## Finding the pressure at which K4Cd2CS2 (P4/mmm) reaches a target mean nearest-neighbour distance

Sought: the pressure that brings the mean nearest-neighbour distance of K4Cd2CS2 (P4/mmm) to 2.837 Å, within 0.003 Å. Each run uses PBE in VASP. The available settings are 0, 0.5, 1, 1.5 and 2 GPa. No other setting can be run.

Starting at 0 GPa, the result is 2.894 Å. It is known that pressure usually brings the atoms closer together. Because the current value is too high, the next run used 1 GPa and obtained 2.867 Å.

A linear estimate puts the target at roughly 2.11 GPa, so the next run is at 2 GPa, the closest setting. It gives 2.839 Å. That result is within the tolerance, and the search stops after three runs.